Setting the longitudinal speed of sound of GaN (wurtzite) through the share of N replaced by P

The question is at which share of N replaced by P the longitudinal speed of sound of GaN (wurtzite) reaches 6.181 km/s, within 0.050 km/s. It is answered by calculations with PBEsol in the unnamed code. At settings other than 0, 16.7, 66.7, 83.3 and 100 %, no runs could be done.

The search begins at 0 %, where the result is 7.364 km/s.

The first run was made at one end of the available range of settings, and its value was too high. Only settings on one side therefore remain, and the next run, at 16.7 %, gives 7.028 km/s.

A straight line fitted through the two latest points meets the target near 59 %. The closest setting available, 66.7 %, yields 6.399 km/s.

Drawing a straight line through the two most recent results gives an estimate of about 84 %. At the nearest available setting, 83.3 %, the value is 6.212 km/s.

The result therefore agrees with the target of 6.181 km/s within the tolerance, and no further run is needed.